**Pressure and the change in volume per atom of In3Cu5O4 (Cm)**

Calculations with r2SCAN in VASP were used to find at which pressure the change in volume per atom of In3Cu5O4 (Cm) came to -3.579 %, within 0.200 %. The calculations could be set up only at the following settings: 1.5, 3, 4.5 and 6 GPa.

The first calculation was done at 1.5 GPa and gave -1.998 %.

The value from the first run, made at the edge of the available settings, was too high. This left settings on one side only. 3 GPa came next and gave -3.709 %.

That value was close enough to -3.579 %, and the search stopped there, having taken two runs.